**Picking a crystal with a given band gap from crystals of three elements**

This search goes through 13 crystals of three elements to find one with a band gap of 7.6 eV, within 0.2 eV. The band gap is calculated for one candidate at a time, using PBE0 in VASP 6.6.1. Before these calculations, all structures were relaxed with PBEsol.

We already have the mean atomic mass for each candidate, so we list it here:

```
candidate                  mean atomic mass (u)
SnPbO3 (cubic perovskite)                  74.8
Al4Sb3As (R3m)                             68.5
Hf2N2O (I4/mmm)                            80.2
AlIn3N4 (P-43m)                            53.4
NaIF2 (R-3m)                               47.0
ZrHfO4 (P-4m2)                             55.6
Mg3ZnO4 (R-3m)                             25.3
HfTi3O8 (Pm)                               37.5
Al3GaO6 (R3)                               24.7
SrZrO3 (cubic perovskite)                  45.4
Ga3SbAs2 (Imm2)                            80.1
GdPtSb (half-Heusler)                     158.0
VInO4 (P2/c)                               38.3
```

The choice is guided by a trend seen in earlier results for crystals of three elements: the ones with a higher mean atomic mass mostly have a smaller band gap.

We start with GdPtSb, which gives 1.4 eV.

That is too low. The next candidate, NaIF2, has a lower mean atomic mass (47.0 u) and gives 4.6 eV.

To bring the value up, we choose a crystal with a lower mean atomic mass, namely Al3GaO6 (24.7 u). The result is 7.5 eV.

This crystal meets the target of 7.6 eV within the tolerance, and the search ends.